**Picking one of the crystals of space group Pmm2 by its mean nearest-neighbour distance**

The task was to find a crystal with a mean nearest-neighbour distance of 2.7195 Å, within 0.0300 Å, among 15 crystals of space group Pmm2. Calculations used PBEsol in GPAW, one crystal after another. We already had the mean atomic mass of all candidates. Here it is.

```
candidate     mean atomic mass (u)
CsAlTeS                      79.89
In4B4Bi5As3                 110.76
SiGeSn2                      84.53
Ag3Au3Bi2                   166.56
Zn3HgTe2Se2                 101.23
Al8BiAs7                     59.33
Al4Sb3P                      63.02
HfTiV2Mo8                    91.32
Zr2TiTaSi4                   65.45
TaNbV2N4                     53.97
In3Ag5Sb4                   114.24
IrMo3                       120.02
ZrTiNb2Si4                   54.66
AlGa2InSbAs3                 78.47
SiSnC2                       42.70
```

The choice followed earlier results for crystals of space group Pmm2. In these, the mean nearest-neighbour distance was mostly larger where the mean atomic mass was higher.

1. A first calculation on SiGeSn2 gave a mean nearest-neighbour distance of 2.5505 Å.
2. That was too low. So a crystal with a higher mean atomic mass came next: In4B4Bi5As3, with 110.76 u. It gave 2.3915 Å.
3. The result for In4B4Bi5As3 moved away from the target. This went against the rule of thumb. So mean atomic mass was not all that counted. The search went on. Since the result falls short of the target, the search turns to Ag3Au3Bi2, whose mean atomic mass is higher, at 166.56 u. Its result is 2.8758 Å.
4. Too high. The next candidate needed a lower mean atomic mass. IrMo3 had 120.02 u and gave 2.7056 Å.

The crystal matched the target. We stopped here.